I am looking for the biaxial strain in the (0001) plane at which the band gap of MoTeSe (R3m) comes to 0.80 eV (within 0.01 eV), using G0W0@PBEsol in VASP 6.6.1. All structures were relaxed beforehand with PBE+D3(BJ), and I kept them fixed for the calculations reported here. I can only run calculations at the following settings: -2.4, -1.2, 0, +1.2 and +2.4 %.

My first calculation was at 0 %. The result is 0.85 eV.
The value is too high so far. With only one point the direction is unknown, so next I calculated at -2.4 % and got 0.96 eV.
From a straight line through the two most recent points, the target should be near +1.1 %. Running at +1.2 %, the closest available setting, gives 0.80 eV.
This meets the target within the tolerance, so I concluded the search after three runs.